The strain along [0001] under uniaxial stress at which the density of Li2TaNbO6 (R3) equals 5.898 g/cm³ within 0.004 g/cm³ is sought. Calculations are carried out with PBE in VASP. Calculations can be performed only at -1.6, -0.8, 0, +0.8 and +1.6 %.

Starting at +0.8 %, the first result is 5.851 g/cm³.
The next setting is 0 %, since the value so far is too low and stretching a crystal usually lowers its density. The run with 0 % returns 5.873 g/cm³.
From a linear estimate based on the last two results, the target is expected near −0.91 %. The closest setting that can be used is −0.8 %, where 5.896 g/cm³ is obtained.
This result is accepted as within the tolerance, and the search is concluded.